# Setting the volume per atom of CsF (rock salt) by varying the share of Cs replaced by K

The question is which share of Cs replaced by K gives CsF (rock salt) a volume per atom of 25.0 Å³, with a tolerance of 0.4 Å³. PET-OMAD-S calculations in UPET settle it. The available settings are 0, 25, 50, 75 and 100 %. No other setting can be run.

First, 0 %: the run gives 26.3 Å³. The first run used the setting at one end of the range, and its result was too high. Only settings on one side remain, so the next run used 25 %, which gave 24.8 Å³. Since the result is within the tolerance, the search ends.